**Locating the strain along [100] under uniaxial stress at which Ti3MoSi3Ge (Pmm2) attains a prescribed volume per atom**

Calculations with r2SCAN in VASP are used to determine the strain along [100] under uniaxial stress at which Ti3MoSi3Ge (Pmm2) attains a volume per atom of 14.62 Å³, to within 0.01 Å³. Runs are possible at no settings other than -3, -2, -1 and 0 %, so the question can be answered only to within the spacing of this set.

Starting at 0 %, one obtains 14.78 Å³. It is known that stretching a crystal usually gives it more volume. With the current value too high, this fixes the side on which the search must continue, and the run with -1 % returned 14.70 Å³. On a linear estimate based on the last two runs the target lies at roughly -2.0 %. Of the settings available, -2 % comes closest, and there the result is 14.62 Å³. This meets the target 14.62 Å³ within the tolerance, which concludes the search after three runs.